We search for the share of Hf replaced by Ta at which the lattice parameter a of ZrHf (WC type) equals 3.223 Å within 0.001 Å, using MACE-MPA-0 in MACE. Runs can only be done at 0, 5.56, 8.33 and 12.5 %. Nothing in between is available.

At 5.56 %, the first calculation yields 3.215 Å. The first value lies below the target. Which way to move is not yet known, so a second run follows at 8.33 %, with 3.211 Å. Joining the last two results by a straight line gives about 0.0 % for the target. At 0 %, the nearest setting, the result is 3.223 Å. That is close enough to the target of 3.223 Å, so the search stops here after three runs.